The aim is to find the biaxial strain in the (0001) plane for which Mn2SeS (R-3m) has a band gap of 0.33 eV, with a tolerance of 0.03 eV. Each run is a calculation with PBEsol in VASP 6.6.1. Calculations are available only at the following settings: 0, +1.5, +3 and +4.5 %.

The search begins with a run at 0 %. The result is 0.24 eV.

With the first run at the edge of the range and its value too low, there is just one direction left. We continue with +1.5 % and obtain 0.39 eV. Neither 0 % nor +1.5 %, which are adjacent settings, gives a result within the tolerance, although 0.33 eV falls between their results. Of the two, +1.5 % is closer, with 0.39 eV. A linear estimate places the crossing at about +0.9 %.